We look for the biaxial strain in the (001) plane that brings the density of TiNb2N3 (C2/m) to 7.51 g/cm³, with a tolerance of 0.01 g/cm³. The calculations use PBEsol as implemented in the unnamed plane-wave code. We can run calculations at 0, +0.5, +1 and +1.5 %, and at no other settings.

Our first run is at 0 % and gives 7.55 g/cm³. It is well established that stretching a crystal usually lowers its density. With the current value too high, the sensible next choice is +1 %, and it yields 7.46 g/cm³.

From a linear estimate based on the last two runs, the target lies at about +0.44 %. Running at +0.5 %, the nearest available setting, yields 7.51 g/cm³. That is within the tolerance, so the search stops here.